## Locating a target defect formation energy among platinum vacancies

Among 11 platinum vacancies, the search is for one with a defect formation energy of 1.56 eV within 0.08 eV, using PBE calculations in the unnamed plane-wave code, one candidate at a time.

Earlier calculations give the outward shift of the neighbours of each candidate, as listed below.

```
candidate    crystal structure                                                      defect  mean outward shift of neighbours (Å)
MnPt3               Cu3Au type                                Pt vacancy, cell of 31 atoms                                -0.050
Pd2Pt2Si3Ge                 Pm  Pt vacancy (next to 2 Ge, 4 Pd and 4 Si), cell of 31 atoms                                -0.095
ZrPt3Si4                    Pm                  Pt vacancy (site 1 of 3), cell of 31 atoms                                -0.186
Cs2PtCl6                 Fm-3m                                Pt vacancy, cell of 35 atoms                                -0.247
NiPtSiGe                P2_1/m                                Pt vacancy, cell of 31 atoms                                -0.081
Pt4Se7S                      –           Pt vacancy (site 3 of 3), sheet, cell of 23 atoms                                -0.095
PdPtSiGe                Pmc2_1                                Pt vacancy, cell of 31 atoms                                -0.095
NiPt                    P4/mmm                                Pt vacancy, cell of 31 atoms                                -0.057
GaHg2PtPb2                R-3m                                Pt vacancy, cell of 23 atoms                                -0.060
Ni2PdPt                   Pmmm                                Pt vacancy, cell of 31 atoms                                -0.062
Pt2Si3                P6_3/mmc                                Pt vacancy, cell of 29 atoms                                -0.140
```

Guiding the choice is a trend seen in earlier results for platinum vacancies, where a larger outward shift of the neighbours mostly goes with a lower defect formation energy.

1. The search opens with the Pt vacancy in Pt4Se7S, which gives 3.41 eV.
2. With the result too high, the Pt vacancy in NiPt is chosen for its larger outward shift of the neighbours of -0.057 Å. It yields 1.73 eV.
3. Linear estimation from the last two results suggests an outward shift of the neighbours of about -0.053 Å. With -0.050 Å, the Pt vacancy in MnPt3 is the nearest candidate left. It yields 1.32 eV.

Here the screening comes to an end with no hit. The rule behind the search, together with the results so far, calls for an outward shift of the neighbours between -0.057 Å and -0.050 Å, and the list of untried candidates holds none in that range. With 1.73 eV, the value for the Pt vacancy in NiPt was the closest.